What biaxial strain in the (001) plane gives Ba2ZrPbO6 (P4/mmm) the strain normal to the plane we want?

The aim is to find the biaxial strain in the (001) plane that gives Ba2ZrPbO6 (P4/mmm) a strain normal to the plane of -0.866 %, within 0.200 %. This is worked out with a series of calculations using PBE in VASP. Only -3, -1.5, +1.5 and +3 % are available as settings for the runs.

The search opens at +3 %, with a result of -1.545 %.

With the current value too low, we can use a simple physical fact. A crystal that is stretched in a plane usually gets thinner across it. Following this, the search moves to -1.5 % and obtains 0.906 %.

The linear estimate from the last two runs is about +1.8 %. The nearest setting to that is +1.5 %, and the run there gives -0.812 %.

So +1.5 % is the answer, giving -0.812 % against a target of -0.866 %. It took three runs in all.